Biaxial strain in the (10-10) plane and the band gap of Al4C3 (R-3m)

For Al4C3 (R-3m), we look for the biaxial strain in the (10-10) plane at which the band gap equals 2.31 eV within a tolerance of 0.02 eV. The answer is found by running DD-r2SCANH calculations in VASP 6.6.1 at several settings. The crystal structures used here had already been relaxed with r2SCAN before these calculations were run. The settings available for runs are -3, -2, -1 and 0 %, and each run uses exactly one of them.

Starting at −3 %, the value obtained is 2.03 eV. The search began at one end of the settings, where the result turned out too low. Only one direction was left open after that, and the following run, at −1 %, gave 2.31 eV. This is within the tolerance of the target, so the search ended here after two runs.